### Volume per atom of GaAlSb2 (Cm) as a function of share of Sb replaced by As

At which share of Sb replaced by As does the volume per atom of GaAlSb2 (Cm) reach 23.437 Å³, within 0.300 Å³? PBE calculations in the unnamed code are used to find out. The accessible settings are limited to 0, 25, 50, 75 and 100 %.

Starting from 75 % gives 25.108 Å³.

The result is above the target. A run at 50 % shows which way to move, giving 26.737 Å³.

The result moved away from the target. Reversing direction, the next run at 100 % returns 23.592 Å³.

With the result this close to 23.437 Å³, within the tolerance, no further runs are needed. The search took three runs.